### Target band gap for SiGeN2O (Cc): search over the pressure

This section finds the pressure that gives SiGeN2O (Cc) a band gap of 3.714 eV. The tolerance is 0.010 eV. PBE calculations in GPAW 26.7.0 are used. Only the settings 0, 2, 4 and 6 GPa can be used.

First run: 0 GPa, giving 3.580 eV. The search started at an end of the range. That result is too low. The remaining settings all lie on one side. We run 4 GPa next and obtain 3.747 eV. Between 0 GPa and 4 GPa the result crosses the target. At 2 GPa it is 3.673 eV. The search ends without a match. The target of 3.714 eV sits between the results for 2 GPa and 4 GPa. These settings are adjacent, and neither result is close enough. The best is 4 GPa, giving 3.747 eV. Interpolating linearly gives an estimate of about 3.1 GPa.